**Setting the band gap of ScInO3 (R32) by variation of strain along [11-20] under uniaxial stress**

The strain along [11-20] under uniaxial stress giving a band gap of 2.869 eV ± 0.005 eV for ScInO3 (R32) is sought. Runs are made with PBEsol in GPAW. The available settings are limited to -0.8, 0, +0.8 and +1.6 %.

Run 1, at 0 %: 2.853 eV. This is too low. The direction is not known from one run, so a second run is made at -0.8 %. It gives 2.866 eV. This meets the target: -0.8 %, with 2.866 eV, after two runs.